**Finding the biaxial strain in the (001) plane that gives SrNi2As2 (I4/mmm) the wanted density of states near the Fermi level**

For SrNi2As2 (I4/mmm), the aim was to find the biaxial strain in the (001) plane at which the density of states near the Fermi level reaches 0.620 states/eV per atom, to within 0.009 states/eV per atom. The calculations were made with PBE in VASP. The calculations can only be carried out at 0, +1, +2 and +3 %, so the answer is limited to these settings.

The starting point was +2 %, where the result was 0.560 states/eV per atom. Since the value was too low and the direction was not yet known, I made a second run at +3 %, obtaining 0.545 states/eV per atom. The last step went the wrong way, so the next run was on the other side, at +1 %. It gave 0.593 states/eV per atom. The last two runs, joined by a straight line, suggest about -0.1 %. At 0 %, the nearest setting available, the result was 0.638 states/eV per atom. No setting meets the requirement. The target of 0.620 states/eV per atom lies between the results for 0 % and +1 %, which are neighbouring settings, but neither result is within the tolerance. The closer of the two is 0 %, with 0.638 states/eV per atom. A straight line between the two results reaches 0.620 states/eV per atom at about +0.4 %.